Among 12 crystals of three elements, which one comes to a Debye temperature of 293 K, within 20 K? To find out, LDA calculations are run in SIESTA, one crystal at a time.

For each candidate, the volume per atom is already available from earlier work. The table lists them.

```
candidate	structure	volume per atom (Å³)
ZnCd3S4	P-43m	22.29
NiPtMo	Imm2	13.21
MgSiN2	I-42d	10.43
BaZrN2	R-3m	15.33
YAsO4	I4_1/amd	12.79
Mg2TeS	Cm	27.04
MgCd2Se3	P3m1	26.52
Na4H3I	Pm-3m	21.14
KCoF3	cubic perovskite	12.40
NaLiSe	P4/nmm	20.73
GaBP2	P-4m2	15.34
YNiBi	half-Heusler	21.18
```

Among crystals of three elements, a larger volume per atom has mostly gone with a lower Debye temperature in earlier results. The search uses this to pick candidates.

We start with NiPtMo. Its Debye temperature comes out as 423 K.

Since the value lies above the target, we take GaBP2, whose volume per atom is larger at 15.34 Å³. Its result is 630 K.

The calculation for GaBP2 moved away from the target. The volume per atom does not decide everything, and the search continues from here. Since the value lies above the target, we take MgCd2Se3, whose volume per atom is larger at 26.52 Å³. Its result is 192 K.

From the last two results, a straight line meets the target at a volume per atom of roughly 23.94 Å³. Among those left, ZnCd3S4 is nearest with 22.29 Å³, and its result is 247 K.

A linear estimate through the last two points gives a volume per atom of about 18.75 Å³. The remaining crystal closest to that is NaLiSe, at 20.73 Å³. It comes out at 319 K.

The linear estimate from the last two results is a volume per atom of about 21.29 Å³. The closest remaining candidate is YNiBi (21.18 Å³). It gives 305 K.

The result is within the tolerance. This is the crystal we were searching for.